Dependence of the mean nearest-neighbour distance of CoCu2Ru (P3m1) on thickness of a film with (11-20) faces

Calculations with PET-OMat-S in UPET serve to find the thickness of a film with (11-20) faces that brings the mean nearest-neighbour distance of CoCu2Ru (P3m1) to 2.431 Å, to within 0.001 Å. Calculations are available only at 3.9, 5.1, 6.4 and 7.7 Å, so the answer must be chosen from these settings.

In the first run, at 7.7 Å, the value obtained is 2.458 Å.

The value from the first run, made at a limiting setting, exceeds the target. The search therefore continues on the only side left, where 6.4 Å gives 2.455 Å.

The change was in the right direction yet fell short, and 5.1 Å is tried next, with 2.438 Å as the result.

A further step in the same direction, to 3.9 Å, gives 2.431 Å, the last one having fallen short of the target.

The result is within the tolerance, which ends the search after four runs.